**ScNbGa2Sb2 (Amm2): finding the right biaxial strain in the (001) plane for a target volume per atom**

We want the volume per atom of ScNbGa2Sb2 (Amm2) at 19.73 Å³, within 0.03 Å³, and need the biaxial strain in the (001) plane that gets us there. Method: PBEsol, program: VASP 6.6.1. The available settings are limited to 0, +0.8, +1.6 and +2.4 %, and the answer must be sought among these.

Run 1 at 0 % gives 19.38 Å³. +0.8 % is the next setting to try, since the current value is too low and stretching a crystal usually gives it more volume. It comes out at 19.56 Å³.

The linear estimate says about +1.56 %. We ran the nearest available setting, +1.6 %, and got 19.75 Å³. This falls within the tolerance of the target, and the search ends after three runs.